Our question concerns BaSi2 (CdI2 type): what biaxial strain in the (11-20) plane brings its density to 4.23 g/cm³, give or take 0.01 g/cm³? To find out, we run r2SCAN calculations in VASP 6.6.1. For this task, the runs have been set up at -1.5, -0.75, 0, +0.75 and +1.5 % and at no other settings.

Our first run is at 0 %, and it comes out at 4.20 g/cm³. Since the value is too low and stretching a crystal usually lowers its density, there is no need to test settings on the other side. The next run, at −1.5 %, produces 4.30 g/cm³.

A linear estimate from the last two runs puts the target at roughly −0.45 %. The nearest setting available is −0.75 %, which gives 4.25 g/cm³. At this point the search stops without success: the settings −0.75 % and 0 % are adjacent, their results bracket the target of 4.23 g/cm³, and both lie outside the tolerance. The nearest result belongs to −0.75 % and is 4.25 g/cm³. A straight line through the two points crosses the target near −0.45 %.

Taken together, the calculations above make up the following list of runs, given in chronological order.

```
strain (%)	density (g/cm³)
0	4.20
-1.5	4.30
-0.75	4.25
```